## Finding the biaxial strain in the (100) plane at which Si2GeO6 (C222) reaches the wanted mean nearest-neighbour distance

The task is to find the biaxial strain in the (100) plane giving Si2GeO6 (C222) a mean nearest-neighbour distance of 1.6497 Å, to within 0.0009 Å. Runs are done with PBE in CP2K. Calculations can be run at -3, -1.5, 0, +1.5 and +3 % and at no other settings.

We start at 0 % and obtain 1.6395 Å. The value so far is too low. Since stretching a crystal usually moves its atoms apart, the next run used +3 %, which gave 1.6493 Å. This is close enough to the target, and the search ends after two runs.